The pressure is sought at which BaSnSO2 (P4/mmm) has a density of 6.21 g/cm³ within 0.02 g/cm³. Each run is a PBEsol calculation in Quantum ESPRESSO. The choice of setting is restricted to 0, 2, 4 and 8 GPa.

The search begins at 0 GPa, giving 5.98 g/cm³. So far the value is too low, and pressure raises the density. This points to 4 GPa, which gives 6.22 g/cm³. The result is within the tolerance, so the search stops here, after two runs. Exactly 6.21 g/cm³ lies at about 3.83 GPa, by interpolation between runs.